This part of the data set asks at which strain along [001] under uniaxial stress the uniaxial stress of Ni2PtIrSi4 (Pm) reaches 1.9 GPa, within 0.2 GPa. The answer comes from calculations with PBEsol in VASP. Calculations exist at -1, -0.5, +0.5 and +1 %. Settings in between were not run.

The search starts at -1 %, where the result is -1.9 GPa. At this point the value is too low. The search continues on the side given by the fact that more stretching needs more tensile stress, which leads to -0.5 % and a result of -1.0 GPa. The last two runs define a straight line that meets the target at about +1.11 %. The nearest setting available is +1 %, where the calculation gives 1.9 GPa. This meets the target of 1.9 GPa within the tolerance. The search took three runs in total.